## Finding the pressure that gives BaSrZr2S6 (P-6m2) the wanted lattice parameter c

The task here is to find the pressure at which BaSrZr2S6 (P-6m2) has a lattice parameter c of 6.231 Å, allowing 0.004 Å either way. The calculations use PBE in VASP 6.6.1. I can only run the calculation at the following settings: 0, 0.5, 1 and 2 GPa.

My first run is at 0 GPa. The result is 6.241 Å. My result is too high at this point. Since pressure usually shortens the lattice parameters, the next setting should be 1 GPa. It gives 6.200 Å.

The target lies between the results at 0 GPa and 1 GPa, so I try 0.5 GPa, which lies between them. It gives 6.220 Å. Neither 0 GPa nor 0.5 GPa gives a result within the tolerance, although the target of 6.231 Å lies between them and no setting is available in between. The closest is 0 GPa with 6.241 Å. Interpolating linearly, I estimate that the target is reached at about 0.24 GPa.